Reaching a wanted effective electron mass in TaNbSb2O10 (Pm) by adjusting the biaxial strain in the (001) plane

Using PBEsol in VASP, we search for the biaxial strain in the (001) plane at which the effective electron mass of TaNbSb2O10 (Pm) equals 0.44 mₑ to within 0.01 mₑ. The only settings at which we can run the calculation are -2.4, -1.2, 0, +1.2 and +2.4 %.

Our first run is made at -1.2 % and returns 0.49 mₑ.

This is too high, and a single run does not tell us which way to move, so we make a second run at -2.4 %. It gives 0.53 mₑ.

By a linear estimate from the last two runs, the target should lie at about +0.3 %. The run at 0 %, the nearest setting available, gives 0.44 mₑ.

That falls within the tolerance, so no further runs are needed, and the search is complete after three runs.